For AgGaS2 (I-42d), the share of Ga replaced by In is sought that gives a lattice parameter c of 10.491 Å, with a tolerance of 0.010 Å. All runs use PBEsol in the unnamed code. The protocol allows calculations at 0, 6.25, 10 and 25 % and at no intermediate or further settings.

At 10 % the first result is 10.584 Å. Too high. To learn which direction lowers it, the next run is at 6.25 %, which gives 10.549 Å.

On a linear estimate the target lies at about 0.0 %. Of the settings available, 0 % is nearest. It gives 10.497 Å. This meets the target of 10.491 Å within the tolerance, and the search stops here.